# How I picked one of the crystals that contain sulfur for its effective electron mass

The question is which of 8 crystals that contain sulfur has an effective electron mass of 0.638 mₑ, within 0.010 mₑ. I calculated the effective electron mass one candidate at a time with MVS in VASP. For the structures I used HSE06 relaxations done in advance, with a different method from the one used here. I collected the band gap of the candidates from earlier calculations in this table:

```
candidate    structure  band gap (eV)
Ag2HgSiTe3S         Cm           1.36
Al2CuAuS4          I-4           2.18
AlAuS2           I-42d           1.90
Be4SO3            Imma           5.11
Zn2SeS           P-4m2           2.88
Ag3Te2C3SN3         Cm           2.74
Be8S7O            Imm2           3.47
GeSnS4             I-4           3.34
```

In earlier results for crystals that contain sulfur, the ones with a larger band gap mostly had a larger effective electron mass, which is what I used here.

The first candidate is Ag2HgSiTe3S, and its effective electron mass comes out as 0.206 mₑ.

That is too low. The next candidate has a larger band gap. It is Be8S7O, at 3.47 eV, and it gives 0.635 mₑ.

That matches 0.638 mₑ, so this is the crystal I was after, found in two runs.